Search for the strain along [1-100] under uniaxial stress that brings the density of Ga2TeSe (P-3m1) to 5.275 g/cm³, within 0.004 g/cm³. The values are calculated with PBE+D3(BJ) in GPAW. The calculations can be done at -1.5, -0.75, 0, +0.75 and +1.5 % and at no other setting.

First run: +1.5 %, giving 5.231 g/cm³. Because stretching a crystal usually lowers its density and the current value is too low, the next setting to try is +0.75 %. This yields 5.253 g/cm³. The last two runs define a straight line. It hits the target near 0.00 %. The run at 0 %, the nearest setting, gives 5.274 g/cm³. That meets the tolerance, and the search stops after three runs.